Goal: find the pressure that gives IrMoO4 (Cmmm) a volume per atom of 10.801 Å³, to within 0.040 Å³. Each run is a PBE calculation in the unnamed plane-wave code. The available settings are 0, 5, 10, 15 and 20 GPa. No other settings can be run.

At 5 GPa, the first run gives 10.968 Å³. Because pressure lowers the volume per atom, a result that is too high calls for a move toward 15 GPa. That run gives 10.601 Å³. A straight line through the last two points gives about 9.6 GPa. The nearest available setting is 10 GPa. It yields 10.776 Å³. The value is close enough. The search ends after three runs.